**Matching a desired effective electron mass within crystals that contain tin**

This search goes through 10 crystals that contain tin to find an effective electron mass of 0.462 mₑ within 0.010 mₑ. The calculations use r2SCAN in GPAW, one candidate at a time. Before these calculations, the structures were relaxed with PBE.

The table below gives the band gap of each candidate. All values come from earlier calculations.

| candidate | band gap (eV) |
|---|---|
| CsRbSn2Br6 (P4/mmm) | 0.8 |
| Sr2ZrSnO6 (I4/m) | 4.5 |
| CdSnF6 (R-3) | 4.6 |
| Si2GeSnO8 (P1) | 3.6 |
| SnSiO4 (F-43m) | 3.6 |
| SnTeO4 (Cmmm) | 0.8 |
| SrSnO3 (cubic perovskite) | 1.7 |
| Si2Ge3SnN8 (Pm) | 2.5 |
| SrY2SnO6 (R32) | 1.8 |
| SnO2 (I4_1/amd) | 1.9 |

Among crystals that contain tin, a larger band gap mostly goes with a larger effective electron mass. This is known from earlier results. We use it to choose the next candidate. Candidate 1 is CdSnF6. Its effective electron mass is 0.539 mₑ. Since the value is too high, Si2GeSnO8 is taken next for its smaller band gap of 3.6 eV. The result is 0.673 mₑ. The result for Si2GeSnO8 moved away from the target, against the rule of thumb. The band gap is therefore not all that counts. Since the value is too high, SrY2SnO6 is taken next for its smaller band gap of 1.8 eV. The result is 0.469 mₑ. This crystal meets the target within the tolerance. The search is complete.